## A target elastic constant C12 among crystals that contain bismuth

Which of 12 crystals that contain bismuth has an elastic constant C12 of 46 GPa, within 3 GPa? We calculate the elastic constant C12 for one candidate at a time with PET-OMat-S in UPET.

Each candidate's mean nearest-neighbour distance, taken from earlier calculations:

| candidate | structure | mean nearest-neighbour distance (Å) |
|---|---|---|
| NaLi2LaBi2 | P-3m1 | 3.002 |
| AlFeBi2O6 | R-3 | 2.045 |
| Zr6GeBi2 | P-62m | 2.876 |
| Li3BiO4 | I-42m | 2.002 |
| YMgBiSb | P4/nmm | 3.111 |
| Bi2TeSe | R-3m | 3.113 |
| SrMg2Bi2 | P-3m1 | 3.075 |
| LaPb2BiO6 | R-3 | 2.269 |
| MnFeBi | P-62m | 2.705 |
| NbSiBi | P4/nmm | 2.760 |
| GaPb6Bi | R-3m | 3.385 |
| Sr2MnBiO6 | Fm-3m | 2.170 |

In crystals that contain bismuth, a larger mean nearest-neighbour distance tends to come with a lower elastic constant C12. Earlier results show this, and it steers the next pick. We start with NbSiBi, which gives 93 GPa. Since the value is too high, the next candidate has a larger mean nearest-neighbour distance. That is YMgBiSb, with 3.111 Å. Its result is 44 GPa. This crystal fits. No further candidate is needed.